Locating the biaxial strain in the (0001) plane at which Mo4TeSe3S4 (P3m1) attains a given volume per atom

To establish the biaxial strain in the (0001) plane that gives Mo4TeSe3S4 (P3m1) a volume per atom of 19.42 Å³ (tolerance 0.04 Å³), a series of PBE+D3(BJ) calculations was performed with VASP. Runs are available at 0, +0.75, +1.5 and +2.25 % and at no other settings.

The first run was performed at 0 % and gave 18.95 Å³.

The next setting, +0.75 %, was selected on physical grounds: the value so far was too low, and stretching a crystal usually gives it more volume. This run gave 19.19 Å³.

The last two results, joined by a straight line, point to about +1.47 %. A calculation at the nearest available setting, +1.5 %, gave 19.42 Å³.

The result is within the tolerance, and no further runs were needed. In total the search took three runs.